Finding the share of O replaced by Se that gives Na2O (antifluorite) a chosen volume per atom

For Na2O (antifluorite), we look for the share of O replaced by Se that gives a volume per atom of 14.269 Å³ within 0.600 Å³. The volume per atom is calculated with PET-OMAD-S, using UPET. Runs can be done at 0, 25, 75 and 100 %, and at no other setting.

Run 1 is at 100 % and gives 26.002 Å³.

The result of the first run, made at the edge of the range of settings, was above the target. This leaves settings on one side only. Of these, 25 % is run next, with the result 17.038 Å³.

The linear estimate from the last two runs is about 2 %. At 0 %, the nearest available setting, the result is 14.174 Å³.

The run at 0 % gives 14.174 Å³ and meets the target. In total, three runs were made.